Here the question is which of 14 crystals of four elements reaches a band gap of 0.56 eV within 0.10 eV, answered by calculating one candidate at a time with PBE in SIESTA 5.4.2. Below, the candidates are listed together with their mean atomic mass, which is known beforehand.

| candidate | mean atomic mass (u) |
|---|---|
| ZrTiPb2O6 (I4/m) | 65 |
| Al2CuHgO4 (P-6m2) | 48 |
| Na4Mg2CS2 (P4/mmm) | 24 |
| NaLiTa2O6 (Fm-3m) | 49 |
| Ba3MgP2O (P4/mmm) | 73 |
| Sc2BiBrO4 (P4/mmm) | 55 |
| Al2GaIn5P8 (Fmm2) | 59 |
| Na3Ta2NbO9 (P-3m1) | 45 |
| ZnCd4TeSe4 (R3m) | 96 |
| Co2NiIrSi4 (Pm) | 60 |
| KAlSiO4 (P6_3) | 23 |
| Sr3Zr2Te3S4 (I4mm) | 80 |
| CaSc2SnO6 (R-3) | 34 |
| CuAgIrRu (P3m1) | 116 |

The choice of candidates was guided by earlier results for crystals of four elements, in which those with a higher mean atomic mass mostly show a smaller band gap.

1. To begin, ZnCd4TeSe4 is taken, giving a band gap of 0.00 eV.
2. Since the value is below the target, the next choice is Sr3Zr2Te3S4, whose mean atomic mass is lower at 80 u. The result is 0.00 eV.
3. Below target. Next is Ba3MgP2O, chosen for its lower mean atomic mass (73 u), with the result 0.55 eV.

Because this result lies within the tolerance, this crystal is the one sought, identified after three runs.